The task here is to find, among 13 crystals that contain copper, a crystal whose longitudinal speed of sound is 6.165 km/s within 0.100 km/s. Each candidate is calculated in turn with MACE-MPA-0 in MACE 0.3.16.

As a starting point, earlier calculations supply the mean nearest-neighbour distance of each candidate, summarised below.

```
candidate,mean nearest-neighbour distance (Å)
Ta2InCuO6 (R32),2.106
CoNiCu (P3m1),2.477
Al2Ni2Cu3Ag3 (Pm),2.577
AlGaCu2O4 (C2/m),1.898
CuIr2 (I4/mmm),2.671
CuAuSnBi (P3m1),2.734
AlCoCu (P3m1),2.477
Cu2HgSnSe3S (Cm),2.422
AlGaCu2O4 (P-3m1),1.899
AlCoCuRh (F-43m),2.542
CuPdIr4 (P4/mmm),2.585
Li4FeCuO4 (P2/m),2.003
BaSrCu6O8 (Immm),2.043
```

Among crystals that contain copper, a larger mean nearest-neighbour distance mostly goes with a lower longitudinal speed of sound, as earlier results show. This tells us which candidates to try first. Our first calculation is for BaSrCu6O8, and the result is 4.875 km/s. This is too low, so the next candidate should have a smaller mean nearest-neighbour distance. We take AlGaCu2O4 (C2/m), with a mean nearest-neighbour distance of 1.898 Å, and obtain 6.505 km/s. The linear estimate from the last two results is a mean nearest-neighbour distance of about 1.928 Å. Among the remaining crystals, AlGaCu2O4 (P-3m1), with 1.899 Å, is nearest, and its value is 6.562 km/s. Here the rule of thumb fails, since AlGaCu2O4 (P-3m1) lies further from the target than before. Other factors besides the mean nearest-neighbour distance play a part, and the search continues. Since the value is too high, we choose Li4FeCuO4, which has a larger mean nearest-neighbour distance of 2.003 Å. The calculation yields 6.161 km/s. Since the result falls within the tolerance, the search ends with this crystal.